The target is a transverse strain of 0.7 % for ZrO2 (Pca2_1), with a tolerance of 0.1 %. Runs with PBEsol in SIESTA are made at different values of the strain along [100] under uniaxial stress until it is met. No settings other than -2.4, -1.2, +1.2 and +2.4 % can be run.

The first setting tried is +1.2 %. It gives -0.3 %. So far the value is too low. The relevant fact is that a crystal that is stretched in one direction usually shrinks across it. Accordingly, -1.2 % is tried next. Its result is 0.3 %. A linear estimate based on the two most recent runs gives about -2.8 %. The nearest setting available is -2.4 %, and the result there is 0.7 %. This meets the target of 0.7 % within the tolerance. Three runs were needed in total.